Zr2HfN3 (P2/m): adjusting biaxial strain in the (001) plane to reach a set strain normal to the plane

Task: find the biaxial strain in the (001) plane at which the strain normal to the plane of Zr2HfN3 (P2/m) reaches −0.6 %, within 0.1 %. Calculations with PBE in the unnamed code answer this. The available settings are -1.5, -0.75, +0.75 and +1.5 %, and nothing in between can be run.

A first calculation at −0.75 % returns 0.6 %. The value so far is too high. Since a crystal that is stretched in a plane usually gets thinner across it, the next setting is +1.5 %. It gives −1.2 %.

From the last two runs, a linear estimate gives roughly +0.75 %. +0.75 % is the nearest setting on offer, and it yields −0.6 %. That is within the tolerance of the target, so the search ends.